## Identifying a crystal with a specified net spin moment per atom among crystals that contain lithium

Among 9 crystals that contain lithium, one with a net spin moment per atom of 0.660 μB within 0.030 μB is sought. Each candidate is calculated separately using PBE in GPAW. All structures used here had previously been relaxed with PBEsol.

The table below lists the density of states near the Fermi level of each candidate, taken from earlier calculations.

| candidate | structure | DOS within 0.2 eV of the Fermi level (states/eV per atom) |
|---|---|---|
| LiMnAs | P4/nmm | 0.4 |
| LiTlCo2 | P6_3/mmc | 1.0 |
| Li4In2CoAg | R3m | 0.6 |
| Li6CoPb2 | P-62m | 0.6 |
| LiTlFe2 | P6_3/mmc | 0.8 |
| Li2NbOsO6 | R-3 | 0.4 |
| LiFePt2 | P4/mmm | 0.7 |
| LiNiO2 | R-3m | 0.6 |
| Li6FePb2 | P-62m | 0.8 |

Earlier results for crystals that contain lithium show that those with a higher density of states near the Fermi level mostly have a larger net spin moment per atom. This was used to guide the choice. The first candidate is Li6FePb2, with a net spin moment per atom of 0.269 μB. The result is too low, so a crystal with a higher density of states near the Fermi level is chosen next: LiTlCo2, with 1.0 states/eV per atom. It gives 0.673 μB. This crystal is therefore the one that was looked for.